Among 16 crystals that contain silicon, we look for one with an effective hole mass of 2.0 mₑ, within 0.1 mₑ, calculating the effective hole mass with mBJ in VASP for one candidate at a time. Before the calculations reported here, each structure was relaxed with PBEsol. We start from the minimum direct gap values of the candidates, which earlier calculations have already provided.

```
candidate	structure	minimum direct gap (eV)
Cd4SiGeO8	P3m1	3.4
ZnHgSiSe2S2	P-4	2.3
ZrSiC2	P6_3mc	1.2
SiO2	rutile	6.8
Si2N2O	Cmc2_1	6.8
TiSi2C3	P3m1	1.7
Zn2SiGeN4	Pc	4.0
ZnSi2GeO6	R3	5.4
Zr2HfSiO8	P-4m2	3.2
HfSiGeSnO8	I-4m2	4.6
HfSi2Ge4SnO16	C2/m	3.9
MnSiN2	Pna2_1	2.8
Si2SnCO8	Immm	3.9
ZrHfSiSnO8	Pmmm	3.1
Si2SnC3	I-4m2	2.6
SiGe3O8	R-3	3.2
```

In earlier results for crystals that contain silicon, candidates with a larger minimum direct gap mostly also had a larger effective hole mass, so we let the minimum direct gap steer the search.

1. The first candidate is ZrSiC2, with an effective hole mass of 0.3 mₑ.
2. The result falls short of the target, which points to a larger minimum direct gap. We therefore take HfSiGeSnO8 (4.6 eV) and obtain 2.9 mₑ.
3. Following a straight line through the previous two results, the target lies at a minimum direct gap of about 3.4 eV. We therefore take Cd4SiGeO8, whose minimum direct gap of 3.4 eV is closest among the rest, and obtain 1.8 mₑ.
4. This is too low, so we turn to a crystal with a larger minimum direct gap: Si2SnCO8, whose minimum direct gap is 3.9 eV. It gives 2.0 mₑ.

The result falls within the tolerance, so this is the crystal the search was after.